The task is to find, among 10 crystals of three elements, a crystal with a band gap of 2.34 eV, to within 0.09 eV, calculating one candidate at a time with PBEsol in the unnamed code.

Here is the mean nearest-neighbour distance for each candidate, taken from earlier calculations:

```
candidate	mean nearest-neighbour distance (Å)
Ga3PN2 (P-1)	1.84
SiSn5C6 (P31m)	2.05
ZrNb5N6 (P-6m2)	2.19
CuPSe (Pnma)	2.23
Li3PO4 (Pmn2_1)	1.69
LaCo2Ge2 (I4/mmm)	2.49
GaCuS2 (Pmn2_1)	2.38
KTaO2 (P6_3/mmc)	2.26
InAsS2 (P-6m2)	2.58
HfWO5 (I4mm)	1.86
```

Among earlier results for crystals of three elements, those with a larger mean nearest-neighbour distance mostly have a smaller band gap, so that is what guides the choice here.

The first calculation is for LaCo2Ge2, and the result is 0.00 eV.

We're below the target, so we pick ZrNb5N6, whose mean nearest-neighbour distance of 2.19 Å is smaller. That gives 0.00 eV.

The value is too low. The next choice is therefore Ga3PN2, which has a smaller mean nearest-neighbour distance of 1.84 Å, and its result is 0.52 eV.

Since that is too low, Li3PO4, with a smaller mean nearest-neighbour distance of 1.69 Å, is next. Result: 5.96 eV.

If you put the results up on the board next to the rule that guided the search, they say the mean nearest-neighbour distance of the crystal we are looking for ought to lie between 1.69 Å and 1.84 Å. When we check the candidates we have not tried yet, though, none of them lands in that range. The nearest result was 0.52 eV, which came from Ga3PN2.